### Screening point defects in crystals that contain oxygen for a target change in volume per atom

To find which of 8 point defects in crystals that contain oxygen has a change in volume per atom of -1.19 % within 0.09 %, I calculated the change in volume per atom for one candidate at a time with PET-OMat-S in UPET 0.3.1.

Previous calculations have already provided the distance to the site's neighbours of all candidates, as shown here:

```
candidate   crystal structure                                           defect  mean distance to neighbours (Å)
MgZn3O4                    Pm                       Cu-doped, cell of 32 atoms                           2.0070
Mg4SiGeO8                P3m1                       Sn-doped, cell of 28 atoms                           2.4253
IrO2                   rutile                       Ga-doped, cell of 24 atoms                           1.9971
MgAlInO4                  R3m                       Zn-doped, cell of 28 atoms                           1.9964
ScAlGa2O6                  R3                       Mg-doped, cell of 40 atoms                           2.0973
ZnCdO2                   P3m1  25% N, −2.4% biaxial strain in the (0001) plane                           2.1386
La2Si3N4O3            P-42_1m                                          8.33% B                           1.6301
BaSr2Ti3O9              P-3m1                       Sb-doped, cell of 45 atoms                           2.0036
```

Among point defects in crystals that contain oxygen, a larger distance to the site's neighbours has mostly gone together with a larger change in volume per atom in earlier results, and we can use that to pick candidates.

First up is Mg-doped ScAlGa2O6, with a change in volume per atom of 0.43 %. To bring the value down, the next candidate needs a smaller distance to the site's neighbours. That is Zn-doped MgAlInO4, with 1.9964 Å, which gives 0.20 %. We are above the target, so I chose La2Si3N4O3 with 8.33% B, which has a smaller distance to the site's neighbours (1.6301 Å). The calculation gives -1.19 %. So this crystal is the one, found after three runs.